The question is which of 11 crystals of space group P3m1 has a density of 5.225 g/cm³, within 0.100 g/cm³. The density is calculated with PBE in VASP, for one candidate at a time. For each candidate, the known mean atomic mass is listed below.

```
candidate  mean atomic mass (u)
Ga2TeS5                    53.4
SiB5                       13.7
NaH2                        8.3
MgGe3N                     51.2
Bi2Se3                    131.0
ZnBe2Te3                   77.7
AlGa3Sb2                   79.9
Be2CdTe3                   85.5
Cd2HgSe3                  110.4
ScAl3N4                    22.7
MgZn5S6                    45.3
```

Earlier results for crystals of space group P3m1 show that those with a higher mean atomic mass mostly have a higher density. This guides the choice.

The search begins with Ga2TeS5, which gives 3.537 g/cm³. The value is too low. So the search moves to a higher mean atomic mass. The next candidate is Be2CdTe3 (85.5 u), which gives 5.280 g/cm³. This crystal fits. Two runs were made in all.